**Which strain along [0001] under uniaxial stress gives the wanted transverse strain for BN (wurtzite)**

The transverse strain of BN (wurtzite) should come to 0.20 %, within 0.04 %. I searched for the strain along [0001] under uniaxial stress that does this, using MACE-MPA-0+D3(BJ) in MACE. The calculations can only be done at -3, -1.5, +1.5 and +3 %, so those are the values to pick from.

The first run, at +1.5 %, gave -0.18 %.
So far the value is too low. Since a crystal that is stretched in one direction usually shrinks across it, the next setting should be -3 %. It gives 0.43 %.
A straight line through the two latest results hits the target near -1.3 %. The nearest setting is -1.5 %, and there the result was 0.20 %.
This lies within the tolerance of the target. The search took three runs.

For reference, this is the full list of runs in the order they were done.

| strain (%) | transverse strain (%) |
|---|---|
| 1.5 | -0.18 |
| -3 | 0.43 |
| -1.5 | 0.20 |